Calculations with MACE-MPA-0 in MACE are used to find the biaxial strain in the (010) plane that brings the strain normal to the plane of Ni4CuAg7Sn4 (Pm) to 1.12 %, within 0.20 %. Calculations can be done at -2, -1, +1 and +2 % and at no other setting.

At +2 %, the first run gives −2.05 %. It is known that a crystal that is stretched in a plane usually gets thinner across it. With the current value too low, the search continues at −1 %, which yields 1.03 %. This agrees with 1.12 % to within the tolerance, and the search is complete.